Among 12 films that contain indium, a crystal with an ionisation energy of 6.54 eV, within 0.10 eV, is sought. The candidates are calculated individually with PBE in ABINIT 10.8.3.

Previous calculations give the following band gaps for the candidates.

| candidate | crystal structure | film | band gap (eV) |
|---|---|---|---|
| AlGaIn2N4(010) | Cm | 5.0 Å | 0.7 |
| Sc2AlIn2N5(010) | Imm2 | 9.1 Å | 1.3 |
| Sc2InN3(10-10) | P-3m1 | 8.5 Å | 0.3 |
| Al3InO6(100) | – | 12 Å, In at the surface | 3.0 |
| GaInN2(11-20) | P3m1 | 10.2 Å | 0.7 |
| AlGaInP3(010) | Cm | 8.0 Å | 1.4 |
| In2AsP(11-20) | P3m1 | 4.3 Å | 1.9 |
| InN(110) | zinc blende | 5.4 Å | 0.6 |
| InBP2(11-20) | R3m | 7.4 Å | 0.6 |
| In3SbP2(100) | Imm2 | 8.7 Å | 1.0 |
| InP(110) | zinc blende | 10.5 Å | 1.1 |
| In2O3(10-11) | R-3c | 9.2 Å | 0.9 |

The selection is guided by a trend seen in earlier results for films that contain indium: those with a larger band gap tend to have a higher ionisation energy.

The search starts with GaInN2(11-20), and the result is 5.41 eV.

The result is too low, so a crystal with a larger band gap is taken next: In2AsP(11-20), with a band gap of 1.9 eV. It gives 5.44 eV.

The last value being too low, Al3InO6(100) follows, with a larger band gap of 3.0 eV. It returns 6.54 eV.

This candidate satisfies the target within the tolerance, which completes the search after three runs.